This section follows a search through 14 films with (10-10) faces for an ionisation energy of 6.55 eV, with a tolerance of 0.10 eV, where each candidate was calculated in turn with r2SCAN in VASP 6.6.1. The calculations start from structures that had already been relaxed with PBEsol. Known from earlier work, the band gap of each candidate appears in the table below.

```
candidate         crystal structure                     film  band gap (eV)
BeO(10-10)                 wurtzite                   18.7 Å          6.504
MgS(10-10)                   P6_3mc                    6.9 Å          3.734
K2Sn2AsP(10-10)                   –    7 Å, P at the surface          0.512
KMgSb(10-10)                 P6_3mc                    4.2 Å          1.234
LiAgCl2(10-10)                 R-3m                    6.5 Å          1.751
InN(10-10)                        –  12 Å, In at the surface          0.368
CsRbCl2(10-10)                P-3m1                   16.0 Å          5.256
BP(10-10)                  wurtzite                   11.0 Å          0.713
ScAl2N3(10-10)                    –   8 Å, Sc at the surface          1.970
SnC(10-10)                 wurtzite         15.4 Å, H-capped          1.770
SiC(10-10)                 wurtzite         10.7 Å, H-capped          3.135
GaN(10-10)                 wurtzite                   11.0 Å          1.971
Zn3TeS2(10-10)                    –  10 Å, Te at the surface          1.295
K2Sn2SbAs(10-10)                  –   7 Å, Sb at the surface          0.452
```

For films with (10-10) faces, previous results indicate that the ionisation energy is mostly higher when the band gap is larger, and the search made use of this.

1. Starting with InN(10-10), the calculation yields 5.26 eV.
2. Being too low, the result leads to ScAl2N3(10-10), a candidate with a larger band gap of 1.970 eV. Its calculation gives 3.71 eV.
3. With ScAl2N3(10-10), the value moves away from the target rather than toward it, so the band gap cannot be the whole story. The search therefore continues. Since the result lies below the target, the next candidate has a larger band gap. It is BeO(10-10), at 6.504 eV, and it gives 7.43 eV.
4. The two most recent results, joined by a straight line, point to a band gap near 5.431 eV, and CsRbCl2(10-10), with 5.256 eV the closest of those left, gives 6.57 eV.

CsRbCl2(10-10) meets the target with 6.57 eV, close to 6.55 eV, after four runs in all.